## Selecting from films with (11-20) faces by ionisation energy

Among 15 films with (11-20) faces, one with an ionisation energy of 6.180 eV, within 0.070 eV, is sought. Candidates are calculated one at a time with PBE+D3 in GPAW 26.7.0. The calculations start from structures already relaxed with PBEsol. Each candidate's band gap is known from earlier calculations and appears in the following table.

```
candidate          crystal structure             film  band gap (eV)
BeSiP2(11-20)                    R3m           10.8 Å            0.2
CdZnS2(11-20)                   P3m1            3.9 Å            2.7
GaInSbAs(11-20)                 P3m1            6.4 Å            0.4
SnGeSiC(11-20)                  P3m1            7.4 Å            0.3
In2SbP(11-20)                    R3m            8.8 Å            0.9
Mg2ZnCdO4(11-20)                P3m1            6.6 Å            1.8
SiC(11-20)                  wurtzite  4.6 Å, H-capped            3.7
GaAlSb2(11-20)                   R3m            8.7 Å            0.7
Cd2AsCl(11-20)                  P3m1            4.4 Å            1.8
SrAl2Si2(11-20)                P-3m1            8.4 Å            0.4
Ca2SbCl(11-20)                  P3m1            9.2 Å            1.3
Cd2SnTeSe2(11-20)              P-3m1            4.2 Å            1.4
Mg2AsCl(11-20)                   R3m            6.5 Å            0.6
AlGaInP3(11-20)                 P3m1            5.9 Å            0.6
HgZnTe2(11-20)                  P3m1            6.7 Å            1.6
```

Earlier results for films with (11-20) faces link band gap and ionisation energy: where the band gap is larger, the ionisation energy is mostly higher. This rule guides the search.

First up is Mg2ZnCdO4(11-20), with a result of 5.770 eV. Too low, so the search moves to a larger band gap. CdZnS2(11-20), at 2.7 eV, gives 6.142 eV. This crystal meets the target within the tolerance, which ends the search.